This search concerns KLiTe2H2 (Pm): which strain along [001] under uniaxial stress gives a volume per atom of 28.969 Å³, within 0.030 Å³? Each run is a PBE calculation in VASP 6.6.1. We can only run the calculations at -1.6, -0.8, 0, +0.8 and +1.6 %.

We start at +1.6 % and get 29.190 Å³. Our value is too high, and stretching a crystal usually gives it more volume. The search therefore moves to +0.8 %, where we get 29.054 Å³. A linear estimate based on the last two runs gives +0.30 %. Next is 0 %, the closest available setting, with a result of 28.920 Å³. Between the neighbouring settings 0 % and +0.8 % lies the target of 28.969 Å³, and neither result is within the tolerance. The nearest is 0 %, at 28.920 Å³. Linear interpolation between the two results places the target at roughly +0.29 %.